Find the share of B replaced by Al for which the density of InBAs2 (R3m) is 5.33 g/cm³, to within 0.04 g/cm³. The density comes from LDA calculations in SIESTA 5.4.2. The available settings are 0, 33.3, 66.7 and 100 %. There are no runs at any other setting.

The first calculation, at 66.7 %, yields 5.08 g/cm³.

33.3 % next, since the result is too low and a single run shows no direction. It gives 5.35 g/cm³.

That is within the tolerance, so the search stops here.

Exactly 5.33 g/cm³ lies at about 35.8 %, interpolated between runs.